The aim is to find, among 8 crystals of four elements, one with an effective electron mass of 0.075 mₑ, to within 0.009 mₑ. Candidates are calculated one after another with PBE+D3(BJ), using SIESTA 5.4.2. Before these calculations, the structures had been relaxed with PBE. The minimum direct gap of each candidate is known from earlier calculations:

```
candidate           minimum direct gap (eV)
ZnCdSeS (P3m1)                          0.8
Mg2ZnCdO4 (R3m)                         1.4
Mg3Cd3SeS5 (P3m1)                       1.8
Zn2Cd5HgSe8 (P3m1)                      0.3
MgAlInO4 (R3m)                          2.6
Mg2Zn2TeSe3 (Fmm2)                      1.7
MgZn2Cd3S6 (P3m1)                       1.5
Al4InAs2P3 (R3m)                        1.8
```

To choose among the candidates, we use what earlier results show for crystals of four elements: a larger minimum direct gap mostly comes with a larger effective electron mass. Candidate 1 is Al4InAs2P3. The calculation gives 0.345 mₑ. The result is too high. We move to a crystal with a smaller minimum direct gap, ZnCdSeS (0.8 eV), which gives 0.109 mₑ. Too high, so a smaller minimum direct gap is wanted next. Zn2Cd5HgSe8, with 0.3 eV, gives 0.046 mₑ. After three runs, the search ends without a match. The results so far, together with the rule that guided the search, place the wanted minimum direct gap between 0.3 eV and 0.8 eV, but none of the untried candidates falls in that range. The closest result was that of Zn2Cd5HgSe8, at 0.046 mₑ.